C (graphite): volume per atom against isotropic strain

At which isotropic strain does the volume per atom of C (graphite) reach 9.36 Å³, to within 0.03 Å³? Calculations with PBE+D3(BJ) in the unnamed code answer this. No setting other than -5.16, -2.67, -1.35, 0, +1.62 and +1.91 % can be run.

At 0 %, the first calculation gives 8.85 Å³.

+1.91 % is tried next because the value so far is too low and a stretched lattice has more volume per atom. The result is 9.37 Å³.

The result is within the tolerance. The search is complete after two runs.